Selection of a crystal with a specified maximum zone-centre phonon frequency without LO shift from crystals of space group P2/m

Among 8 crystals of space group P2/m, one with a maximum zone-centre phonon frequency without LO shift of 271 cm⁻¹, within 10 cm⁻¹, was sought. The maximum zone-centre phonon frequency without LO shift was calculated for one candidate at a time with SevenNet at the SevenNet-l3i5 level.

The mean atomic mass was available for every candidate in advance and is tabulated below.

```
candidate,mean atomic mass (u)
HfV2MoN4,54
AlAuSb4O12,50
Mn2FeNi,56
Co5Ni,59
ZrVMo2,84
Sn6Se5S,95
FeRuS4,48
CoNi4Ru3,75
```

Among crystals of space group P2/m, a higher mean atomic mass has mostly been found together with a lower maximum zone-centre phonon frequency without LO shift in earlier results. The choice of the next candidate is guided by this.

For FeRuS4, calculated first, the result was 433 cm⁻¹.

The value exceeds the target. Accordingly, Co5Ni, whose mean atomic mass is higher at 59 u, was calculated next and yielded 276 cm⁻¹.

This crystal meets the tolerance and is recorded as the result of the search, which required two runs.